We look for a crystal with a work function of 2.62 eV, give or take 0.05 eV, among 11 films that contain strontium. The calculations use PBE in VASP 6.6.1 and are done for one candidate at a time. Before the search, we gather the mean nearest-neighbour distance of each candidate from earlier calculations into a table.

```
candidate	crystal structure	film	mean nearest-neighbour distance (Å)
SrAl4(100)	I4/mmm	4.5 Å	2.829
SrAu2(11-20)	P6/mmm	7.2 Å	2.931
SrAg2(110)	–	8 Å, Ag at the surface	2.959
Sr2LiAg3(110)	–	8 Å, Li at the surface	2.951
SrCaMg2(11-20)	–	7 Å, Sr at the surface	3.326
SrCdSi3(100)	I4mm	9.3 Å	2.645
SrCa(110)	P4/mmm	14.4 Å	4.012
SrNi2As2(100)	I4/mmm	8.3 Å	2.478
Sr3La3S2I10(001)	–	9 Å, S at the surface	3.106
Sr2ZnAg3(110)	–	8 Å, Zn at the surface	2.922
BaSr2CaMg4(010)	–	8 Å, Ca at the surface	3.276
```

Among films that contain strontium, a larger mean nearest-neighbour distance mostly goes with a smaller work function, according to earlier results. This helps us choose the next candidate. Our first choice is SrCdSi3(100), which gives 3.53 eV. Since the value is too high, we look for a larger mean nearest-neighbour distance. BaSr2CaMg4(010), at 3.276 Å, gives 2.59 eV. This is the crystal we were looking for, so the search ends after two runs.